Screening of crystals that contain lead for a chosen volume per atom

This search looks through 12 crystals that contain lead for a volume per atom of 15.4 Å³, within 0.9 Å³. I ran PBEsol calculations in VASP for one candidate after another. For every candidate, the mean atomic mass was known beforehand. It is listed below.

| candidate | structure | mean atomic mass (u) |
|---|---|---|
| PbO2 | I4_1/amd | 79.7 |
| MgPb2Se3 | Cmmm | 112.6 |
| La3Pb | Cu3Au type | 156.0 |
| PbSe | WC type | 143.1 |
| Mg3PbO | Pm-3m | 59.2 |
| PbTe2 | Imm2 | 154.1 |
| PbF2 | Pnma | 81.7 |
| PbSe | P6_3/mmc | 143.1 |
| PbTeI6 | Fm-3m | 137.0 |
| Cs8Sn3Pb5Br24 | P1 | 109.3 |
| PbSe2 | rutile | 121.7 |
| PbO | Pbcm | 111.6 |

Earlier results for crystals that contain lead link the two properties: a higher mean atomic mass mostly means a larger volume per atom. I pick the candidate accordingly.

I started with PbSe2 and obtained 30.4 Å³. To bring the value down, I picked PbO2, with a lower mean atomic mass (79.7 u), and got 16.1 Å³. This is the crystal the search was meant to find, and no further candidates need checking.